At which biaxial strain in the (0001) plane does the density of TiSn2Se3S3 (P3m1) come to 5.10 g/cm³, within 0.01 g/cm³? Calculations with PET-OMat-S+D3(BJ) in UPET are used to answer this. Runs can be performed at -2.25, -1.5, -0.75 and 0 %, and at no other setting.

Run 1 is made at 0 % and gives 5.02 g/cm³.

It is known that stretching a crystal usually lowers its density. As the value was too low, the search moved to −0.75 %, and the result was 5.06 g/cm³.

A straight line through the last two runs reaches the target at about −1.50 %. The nearest available setting is −1.5 %, which gives 5.10 g/cm³.

This meets the target within the tolerance. In total, three runs were needed.